**A wanted electron affinity among sheets that contain oxygen**

We look for an electron affinity of 0.81 eV, within 0.20 eV, among 9 sheets that contain oxygen. Each candidate is calculated in turn with r2SCAN+D3(BJ) in VASP 6.6.1.

Here are the band gaps of all candidates, taken from earlier calculations.

| candidate | form | band gap (eV) |
|---|---|---|
| NbI2O | 2 layers | 1.14 |
| AsPO4 | single layer | 4.98 |
| As2O3 | single layer | 4.48 |
| AlHO2 | 3 layers | 5.20 |
| AgBiCl2O | single layer | 1.37 |
| Ge3Sb2O9 | single layer | 4.71 |
| SnO2 | single layer | 3.41 |
| AlClO | 2 layers | 6.88 |
| V2O5 | 2 layers | 2.29 |

To choose among the candidates, we use what earlier results show for sheets that contain oxygen: a larger band gap mostly comes with a smaller electron affinity.

We start with Ge3Sb2O9. Its electron affinity comes out as 1.95 eV. That is above the target, so the next candidate has a larger band gap: AlHO2, at 5.20 eV. It gives 0.70 eV. So this crystal meets the target 0.81 eV, and no further candidates need to be checked.